### Crystals of space group I4/mcm: selecting by maximum zone-centre phonon frequency without LO shift

We search 8 crystals of space group I4/mcm for a maximum zone-centre phonon frequency without LO shift of 325.8 cm⁻¹, within 9.0 cm⁻¹. The calculations use PBEsol in the unnamed code. One candidate is done at a time.

Each candidate has a known mean nearest-neighbour distance from earlier work. The values are these:

| candidate | mean nearest-neighbour distance (Å) |
|---|---|
| Al5Cu | 2.57 |
| CsInS2 | 2.74 |
| Al5Ru | 2.55 |
| Th2InH4 | 2.21 |
| InAu2 | 2.78 |
| InSe | 2.81 |
| InTlS2 | 2.70 |
| V2Co | 2.39 |

Earlier results for crystals of space group I4/mcm show a trend. Those with a larger mean nearest-neighbour distance mostly have a lower maximum zone-centre phonon frequency without LO shift. This guides the choice. The search begins with Al5Ru, whose maximum zone-centre phonon frequency without LO shift is 449.9 cm⁻¹. The last result is too high. So a crystal with a larger mean nearest-neighbour distance is next: Al5Cu, with 2.57 Å. It gives 371.6 cm⁻¹. The result is above the target. So the next pick is InTlS2, with a larger mean nearest-neighbour distance of 2.70 Å. It gives 330.4 cm⁻¹. This meets the target: InTlS2, with 330.4 cm⁻¹. It took three runs.